## Finding the strain along [111] under uniaxial stress for a target volume per atom in Mg2PdPt (Heusler)

This search concerns Mg2PdPt (Heusler) and its volume per atom. The target is 15.591 Å³, with a tolerance of 0.008 Å³. The setting to vary is the strain along [111] under uniaxial stress, and the runs use r2SCAN in VASP 6.6.1. We can run calculations at the following settings only: -1, -0.5, 0, +0.5 and +1 %.

We begin with a run at 0 %. This gives 15.511 Å³. The current value is too low. From physics, stretching a crystal usually gives it more volume. The search therefore moves to +0.5 %. This run gives 15.552 Å³. A straight line through the last two runs reaches the target at about +0.98 %. The nearest available setting is +1 %. It gives 15.592 Å³. The result lies within the tolerance. The search took three runs in total.